### Worked example: finding the pressure at which Li (bcc) reaches a chosen volume per atom

We want the pressure that brings the volume per atom of Li (bcc) to 19.7 Å³, with a tolerance of 0.1 Å³. To find it, we run calculations with r2SCAN in the unnamed code at several settings. Only the settings 0, 0.5, 1 and 2 GPa are open to us, so we work with these.

The first run, at 2 GPa, gives 18.5 Å³. So far the result is too low. Here it helps that pressure lowers the volume per atom. Following that, we move to 1 GPa, which gives 19.6 Å³. That is close enough to the target of 19.7 Å³, and we can stop.